Using mBEEF in VASP 6.6.1, we calculate the formation energy of 11 crystals that contain silicon one by one until a value of -1.797 eV/atom, within 0.100 eV/atom, turns up.

Earlier calculations give the following values of mean nearest-neighbour distance for the candidates:

| candidate | mean nearest-neighbour distance (Å) |
|---|---|
| Zr2WSi2 (P4/mbm) | 2.54 |
| TiSiO4 (I-4) | 1.64 |
| CuSiO3 (R3c) | 1.81 |
| Hf2SiGeO8 (I-4m2) | 1.75 |
| Si5SnN8 (Pm) | 1.74 |
| CdSiAs2 (I-42d) | 2.43 |
| BaNa2SiTe4 (I-42m) | 2.79 |
| HfSiO4 (I4_1/amd) | 1.70 |
| Zr2TaSi2 (P4/mbm) | 2.57 |
| Cd2SiSnP4 (I-4) | 2.37 |
| SnSiO4 (I-4) | 1.67 |

We choose candidates with one rule in mind: in earlier results for crystals that contain silicon, those with a larger mean nearest-neighbour distance mostly had a higher formation energy.

1. For Hf2SiGeO8, the first crystal calculated, the formation energy is -3.153 eV/atom.
2. Because the result is too low, Cd2SiSnP4 is calculated next. Its mean nearest-neighbour distance of 2.37 Å is larger, and it yields -0.191 eV/atom.
3. The last value is too high. A smaller mean nearest-neighbour distance points to CuSiO3, at 1.81 Å, which gives -1.774 eV/atom.

That matches the target within the tolerance. This crystal is the one we were looking for.